The question addressed is which of 11 crystals that contain antimony reaches a maximum zone-centre phonon frequency without LO shift of 782.93 cm⁻¹, within 20.00 cm⁻¹. The maximum zone-centre phonon frequency without LO shift is obtained candidate by candidate from PET-OMat-S calculations in UPET.

As a basis for the selection, the table lists the previously known mean atomic mass of each candidate.

| candidate | structure | mean atomic mass (u) |
|---|---|---|
| In5Sb3N2 | R3m | 96.74 |
| Ca2ScSbO6 | P4/mmm | 34.29 |
| FeSb3 | Im-3 | 105.28 |
| Sr2Ti2Sb2OF2 | I4/mmm | 63.17 |
| InAg4Sn2Sb | I4/mmm | 113.19 |
| Cu2AgSb | P-6m2 | 89.18 |
| MnCrAlSb | P2_1 | 63.92 |
| Ga4SbAs2N | Pm | 70.56 |
| Ca4NbSbS8 | C2/m | 45.10 |
| In2B3Sb4P | R3m | 78.01 |
| AlGaIn3Sb5 | R3m | 105.00 |

For crystals that contain antimony, earlier results indicate that the maximum zone-centre phonon frequency without LO shift is mostly lower where the mean atomic mass is higher. This trend is used to choose the next candidate. The first candidate is Ca4NbSbS8, with a calculated maximum zone-centre phonon frequency without LO shift of 362.03 cm⁻¹. This is too low, so a crystal with a lower mean atomic mass is taken next. The choice is Ca2ScSbO6, with a mean atomic mass of 34.29 u, and it gives 778.57 cm⁻¹. Accordingly, this is the crystal sought, and the search is concluded.